Finding a crystal with a chosen elastic constant C11 among crystals that contain carbon

Calculations with MACE-MPA-0 in MACE 0.3.16 are used to find which of 10 crystals that contain carbon reaches an elastic constant C11 of 460.22 GPa, within 10.00 GPa. We go through the candidates one by one. We start from values found in earlier calculations. The following table gives the formation energy for each candidate.

| candidate | structure | formation energy (eV/atom) |
|---|---|---|
| TaAlMoC | P-6m2 | -0.3652 |
| ZrWSiC | R3m | -0.3346 |
| ZrNb5CN5 | P4mm | -1.0244 |
| VWC2 | P-4m2 | 0.1518 |
| GaFe3C | Pm-3m | -0.0747 |
| Hf3TiC3N | R3m | -1.2068 |
| Si9C5 | R3m | 0.0745 |
| NbSi4C5 | R3m | -0.1343 |
| HfNbWC3 | P3m1 | -0.5109 |
| ZrTaCN | P3m1 | -1.0763 |

For crystals that contain carbon, earlier results suggest a pattern. Where the formation energy is higher, the elastic constant C11 is mostly lower. We let this guide the search.

We start the search with Hf3TiC3N and obtain 535.00 GPa.

The value is above the target. We therefore choose ZrNb5CN5, which has a higher formation energy of -1.0244 eV/atom, and obtain 456.57 GPa.

The result lies within the tolerance, so we have found the crystal we wanted after two runs.